We want to find the share of S replaced by Se at which PbS (rock salt) has a transverse speed of sound of 1.84 km/s, with a tolerance of 0.01 km/s. To do this, we run PBE calculations in VASP at several settings. The available settings are 0, 25, 50, 75 and 100 %. Any answer therefore has to be one of these values.

A first run at 50 % returns 1.91 km/s. The result lies above the target, but from a single run the right direction is unknown. A run at 75 % gives 1.87 km/s.

Drawing a straight line through the last two results, we expect the target near 94 %. We take the closest setting we can, 100 %, and get 1.83 km/s. The value is within the tolerance, which completes the search after three runs.